### Finding the strain along [1-100] under uniaxial stress that gives ZnS (P6_3mc) the right volume per atom

Calculations with PET-MAD-S 1.6 in UPET are used to track down the strain along [1-100] under uniaxial stress at which the volume per atom of ZnS (P6_3mc) comes to 19.43 Å³, allowing a margin of 0.01 Å³. Because runs can only be performed at -3, -2, -1 and 0 %, the question comes down to choosing among these settings.

Starting at -3 %, the calculation returns 19.34 Å³.

It is known that stretching a crystal usually gives it more volume. Since the value found so far is too low, the search shifts accordingly to -2 %, where the result is 19.43 Å³. With that, the target of 19.43 Å³ is met within the tolerance, and two runs turned out to be enough.